At which share of Ni replaced by Ru the density of states near the Fermi level of Ni4SiGe (Pmn2_1) reaches 0.73 states/eV per atom, within 0.01 states/eV per atom, is determined below by a series of r2SCAN calculations in the unnamed plane-wave code. The available runs are restricted to the settings 0, 62.5, 75 and 100 %.

At 100 %, the first run yields 0.77 states/eV per atom.

Because the initial run was made at the extreme setting and its value was too high, the search could continue in one direction only. At 75 % the value is 0.76 states/eV per atom.

The direction of the last step was correct, but the target was not reached. Continuing to 62.5 % gives 0.73 states/eV per atom.

This meets the target within the tolerance, and the search is concluded.